The search concerns 9 films with (110) faces that contain palladium, and the goal is a net spin moment per atom of 0.53 μB, within 0.06 μB. With PBE in VASP, the candidates are calculated one at a time. For the structures themselves, a prior relaxation with PBEsol was used.

The table that follows lists the density of states near the Fermi level of each candidate, taken from earlier calculations.

| candidate | crystal structure | film | DOS within 0.2 eV of the Fermi level (states/eV per atom) |
|---|---|---|---|
| Fe3Co5Pd2(110) | – | 10 Å, Pd at the surface | 0.86 |
| Fe2PdPt(110) | Pmmm | 6.5 Å | 0.86 |
| Ni3Pd(110) | – | 8 Å, Pd at the surface | 1.69 |
| FePdRh2(110) | – | 8 Å, Fe at the surface | 1.35 |
| NiPd(110) | P4/mmm | 9.4 Å | 1.62 |
| MnCoNiPd(110) | – | 8 Å, Co at the surface | 1.03 |
| Fe2CoPd(110) | P4/mmm | 3.8 Å | 0.92 |
| Mn2NiPd(110) | – | 8 Å, Mn at the surface | 0.56 |
| Ni6AuPd(110) | – | 8 Å, Au at the surface | 1.61 |

Within films with (110) faces that contain palladium, earlier results show the net spin moment per atom mostly falling as the density of states near the Fermi level rises, so that a higher density of states near the Fermi level points to a smaller net spin moment per atom. This guides the selection. For Fe2PdPt(110), the first candidate, the calculation gives 1.71 μB. The result lies above the target. The next candidate therefore has a higher density of states near the Fermi level, namely Ni6AuPd(110) at 1.61 states/eV per atom, and gives 0.53 μB. With this result inside the tolerance, the search among the crystals stops here.